# Searching crystals that contain aluminium for a given band gap

One of 10 crystals that contain aluminium is to be found whose band gap is 3.4 eV, to within 0.1 eV. HSE06 calculations in VASP treat one candidate at a time. Before these calculations, each structure was relaxed with PBE. Already known for every candidate is its mean atomic mass:

```
candidate	mean atomic mass (u)
AlIn3O6 (R3)	46.7
Al4AsP3 (Cm)	34.5
AlSbO4 (P3_121)	35.5
Al3GaBi2Sb2 (C2)	101.5
ScAlInN3 (Imm2)	38.1
Sc3AlGe (Pm-3m)	46.9
AlGa2N3 (P-3m1)	34.7
AlInO3 (R-3c)	38.0
VAlAg4O6 (F222)	50.4
InAlN2 (Pmn2_1)	42.5
```

The choice uses a trend from earlier results for crystals that contain aluminium: where the mean atomic mass is higher, the band gap is mostly smaller.

AlInO3 is calculated first and gives 3.6 eV. Since the value is too high, the next candidate has a higher mean atomic mass: InAlN2, with 42.5 u. Result: 2.1 eV. The value falls short of the target, so the choice moves to a lower mean atomic mass. ScAlInN3 (38.1 u) gives 3.1 eV. All three runs are done, and none gives the wanted crystal. By the search rule and the results, its mean atomic mass should be between 38.0 u and 38.1 u, but no untried candidate falls there. The closest result was 3.6 eV, for AlInO3.